The aim was to identify, among 13 crystals of four elements, a crystal whose mean nearest-neighbour distance equals 2.171 Å to within 0.040 Å. Calculations at the PET-OMat-S level were run with UPET 0.3.1 for one candidate at a time.

The table below gives the previously known mean atomic mass of each candidate.

```
candidate   structure  mean atomic mass (u)
Sc2Al3GaN6       C2/m                  27.1
Zr2HfMoSi4         Pm                  71.2
Ba2TiMnSb4      I-4m2                 108.1
Al4CoAs4Se        R3m                  54.6
WSi2GeO8         P3m1                  36.7
InAuPdSb        F-43m                 135.0
Cd5TeSe2S2       R-3m                  91.2
Ti3Ga2Cu3B       Amm2                  53.8
SrLi4Pb3N4      I-42m                  66.1
NiPdSiGe       Pmn2_1                  66.5
V3Mn3Ga2N2      P-4m2                  48.5
InB3Sb2P2          Pm                  56.6
ZnAlInO4          R3m                  38.7
```

For crystals of four elements, it was found earlier that the mean nearest-neighbour distance is mostly larger where the mean atomic mass is higher. This trend is used in selecting candidates. The search was started with Sc2Al3GaN6. Its mean nearest-neighbour distance was found to be 2.084 Å. Since the last result was too low, a candidate with a higher mean atomic mass was taken. For WSi2GeO8 (36.7 u), 1.666 Å was obtained. Against expectation, the value for WSi2GeO8 lies further from the target. Evidently the mean atomic mass does not determine the outcome alone. The search was continued. Since the last result was too low, a candidate with a higher mean atomic mass was taken. For Zr2HfMoSi4 (71.2 u), 2.568 Å was obtained. A linear estimate from the last two results placed the target at a mean atomic mass of about 56.0 u. The nearest candidate left was InB3Sb2P2 (56.6 u), which gave 2.080 Å. A result below the target was obtained, so SrLi4Pb3N4 was selected, having a higher mean atomic mass of 66.1 u. The calculation gave 2.167 Å. This crystal meets the tolerance and is recorded as the result of the search, which required five runs.